For TiO2 (I4_1/amd), the thickness of a film with (101) faces is sought at which the mean nearest-neighbour distance comes to 1.8647 Å, with a tolerance of 0.0020 Å. The runs are HSE06 calculations performed in the unnamed plane-wave code. Calculations can be carried out only at 3.5, 7, 10.5 and 14 Å.

The initial run is made at 3.5 Å and yields 1.8191 Å. The search began at an extreme of the available settings. The value obtained there was too low, which leaves only settings on one side. Of these, 10.5 Å is taken next and gives 1.8541 Å. The last step went in the right direction but not far enough. The next run, at 14 Å, further along, gives 1.8644 Å. Since this is within the tolerance, the search terminates here, having required three runs.

The following table collects all runs described above, in chronological order.

| thickness (Å) | mean nearest-neighbour distance (Å) |
|---|---|
| 3.5 | 1.8191 |
| 10.5 | 1.8541 |
| 14 | 1.8644 |